It is asked which of 9 crystals of space group I2_12_12_1 has an effective hole mass of 0.310 mₑ, within 0.040 mₑ. The effective hole mass is calculated with PBEsol in VASP for one candidate at a time.

For each candidate, the minimum direct gap has already been calculated. The values are given below.

```
candidate,minimum direct gap (eV)
AsNO,2.9
Cd2SeS,0.7
SnSeS,1.4
ZnSnAsP,0.3
GaInAsP,0.4
LaHfNO2,2.6
MgSiAsP,1.1
ZnSiAsP,1.1
CaSiAsP,1.2
```

In earlier results for crystals of space group I2_12_12_1, the effective hole mass mostly rises with the minimum direct gap, a larger minimum direct gap going with a larger effective hole mass. This trend guides the selection.

The first candidate is GaInAsP, for which an effective hole mass of 0.077 mₑ is obtained. Since the value falls short of the target, a candidate with a larger minimum direct gap is chosen, namely MgSiAsP (1.1 eV). The calculation yields 0.275 mₑ. This crystal is therefore the one that was sought, and the search ends.